Locating a target transverse strain for Pt2Sn2SeS7 (Cm) by scanning the strain along [100] under uniaxial stress

Using VASP 6.6.1 at the r2SCAN+D3(BJ) level, we search for the strain along [100] under uniaxial stress that brings the transverse strain of Pt2Sn2SeS7 (Cm) to 0.3 % within 0.1 %. Within this study, simulations are restricted to -3, -1.5, +1.5 and +3 %.

At -3 %, the initial calculation yields 0.9 %. Physical reasoning sets the next step: a crystal that is stretched in one direction usually shrinks across it. As the value is too high, the search continues at +1.5 % and obtains -0.3 %. Following a straight line through the latest pair of runs points to roughly -0.8 %. The calculation at -1.5 % returns 0.4 %. Agreement with the target of 0.3 % is within the tolerance, which concludes the search after three runs.